This section identifies a crystal among 11 crystals that contain palladium whose formation energy equals −0.24 eV/atom within 0.03 eV/atom. Each candidate is calculated in turn with PBEsol in Quantum ESPRESSO. We list the volume per atom of all candidates, taken from earlier calculations, in the table below.

```
candidate          volume per atom (Å³)
Pd2Ge (P-62m)                     14.75
Sr2PdO3 (Immm)                    14.77
Cu2PdH2 (I4/mmm)                   8.58
KNaPdH4 (I-4m2)                   15.65
Mn2Pd5Pt (P4/mmm)                 14.32
PdPt3As8 (R-3)                    17.90
NiPdTe2Se2 (P2)                   20.77
PdPtP (P-62m)                     14.45
CoPdGe2 (Pmm2)                    13.84
Fe3PdPt3 (R3)                     13.67
LaAl3Pd2 (P6/mmm)                 18.20
```

The choice of candidates follows a trend seen in earlier results for crystals that contain palladium. In these, a larger volume per atom usually comes with a lower formation energy.

We start with Fe3PdPt3 and obtain a formation energy of −0.12 eV/atom.

To bring the value down, we move to PdPtP, which has a larger volume per atom (14.45 Å³). Its result is −0.40 eV/atom.

A straight line through the last two results puts the target at a volume per atom of about 14.00 Å³. Of the remaining candidates, CoPdGe2 comes closest (13.84 Å³) and gives −0.25 eV/atom.

This crystal fulfils the criterion, which concludes the search.